## Target volume per atom of GaN (wurtzite) and the corresponding isotropic strain

Calculations with PBEsol in the unnamed code were used to find the isotropic strain at which GaN (wurtzite) attains a volume per atom of 12.03 Å³, within 0.05 Å³. The settings available for the runs are limited to 0, +0.6, +1.2, +1.8, +2.4 and +3 %.

The search was begun at +0.6 %, where 11.58 Å³ was obtained.

The result up to this point was too low. This, together with the fact that a stretched lattice has more volume per atom, led to +1.8 % being calculated next, and 12.00 Å³ was obtained.

This lies within the tolerance, and the search was ended after two runs.